# Tuning the minimum direct gap of LiCuS (half-Heusler) through the pressure

To find the pressure at which LiCuS (half-Heusler) attains a minimum direct gap of 1.519 eV, within 0.020 eV, we performed a series of PBEsol+D3(BJ) calculations with SIESTA. Since runs are possible only at 0, 4, 8 and 12 GPa, the answer is restricted to these values.

At 0 GPa, the initial run gives 1.218 eV. With the first run at the edge of the range giving too low a value, the search could continue in one direction only, and the run at 8 GPa then gave 1.512 eV. This value lies within the tolerance, so the search was complete after two runs.